At which strain along [1-100] under uniaxial stress does the minimum direct gap of SiC (P3m1) reach 2.991 eV, within 0.006 eV? We answer this with PBE calculations in VASP. Runs are only possible at the settings 0, +1.2, +2.4 and +3.6 %.

The first run, at 0 %, gives 3.112 eV.

+1.2 % is tried next and gives 3.071 eV. It was the only direction left, because the first run used an extreme setting and its value was too high.

A linear estimate from the last two points puts the target near +3.5 %. We run at +3.6 %, the closest setting, and get 2.990 eV.

That is close enough to the target of 2.991 eV, and no further runs are needed.